# Dependence of the transverse strain of Si5Ge3 (Cm) on the strain along [100] under uniaxial stress

I looked for the strain along [100] under uniaxial stress at which the transverse strain of Si5Ge3 (Cm) reaches -0.12 %, within 0.02 %, by calculating it with PET-OMat-S in UPET. Only -1.5, -0.75, +0.75 and +1.5 % can be used as settings.

The first run, at -0.75 %, gives 0.12 %.

At this point the result was too high. It is known that a crystal that is stretched in one direction usually shrinks across it, so the next run used +0.75 % and gave -0.12 %.

This falls within the tolerance, which ends the search after two runs.